One at a time, 10 crystals that contain zinc are calculated with PET-OMAD-S in UPET until one has a transverse speed of sound of 4.860 km/s, within 0.040 km/s.

Each candidate comes with a known mean atomic mass, listed below.

| candidate | mean atomic mass (u) |
|---|---|
| ZnSn2S3 (P-3m1) | 66.50 |
| Y4MgZnSe8 (F-43m) | 76.93 |
| ZnCdC2O6 (R-3) | 29.78 |
| LuZn (CsCl type) | 120.17 |
| CdZnS2 (R3m) | 60.48 |
| Mg3ZnSi2O8 (R-3m) | 23.03 |
| Y2ZnHg (Heusler) | 110.95 |
| Li4MgZn3As4 (P-43m) | 45.66 |
| MgZnGe2As4 (I-4) | 66.83 |
| Zn2Hg2SeS3 (P3m1) | 88.39 |

Among crystals that contain zinc, a higher mean atomic mass mostly goes with lower values of transverse speed of sound, according to earlier results. The search uses this.

First comes Zn2Hg2SeS3, which gives 1.810 km/s. The value is too low, so Mg3ZnSi2O8 is tried next for its lower mean atomic mass of 23.03 u. It gives 4.878 km/s. This is the crystal that was looked for, and the search ends.